## Finding the share of Ni replaced by Pd that gives Co2Ni3Si10 (Immm) the wanted lattice parameter a

Goal: find the share of Ni replaced by Pd at which Co2Ni3Si10 (Immm) has a lattice parameter a of 3.846 Å, give or take 0.004 Å. Method: PET-OMat-S in UPET. The settings we could run are 0, 33.3, 66.7 and 100 %. Nothing in between was computed.

At 33.3 % the result is 3.835 Å. Below target. To see which way to go, the next run is at 0 %, with 3.803 Å.

That step went the wrong way. Trying 66.7 % on the other side gives 3.848 Å. This one is inside the tolerance, and the search ends with three runs.

All runs described above are collected in the table below, in run order.

| share replaced (%) | a (Å) |
|---|---|
| 33.3 | 3.835 |
| 0 | 3.803 |
| 66.7 | 3.848 |